Here we search for one setting. What biaxial strain in the (0001) plane brings the density of TiCrAlC (P-3m1) to 4.62 g/cm³? We accept any result within 0.01 g/cm³. The runs use GPAW with PBE. We can only run the calculation at a fixed set of settings. These are -2, -1, 0, +1 and +2 %.

We begin with a run at -1 %. It returns 4.68 g/cm³.

We are too high at the moment. Recall that stretching a crystal usually lowers its density. This points us to +1 %, which gives 4.55 g/cm³.

A linear estimate gives about -0.1 %. We pick 0 %, the closest available setting. The run gives 4.62 g/cm³.

This is close enough to the target of 4.62 g/cm³. We stop here.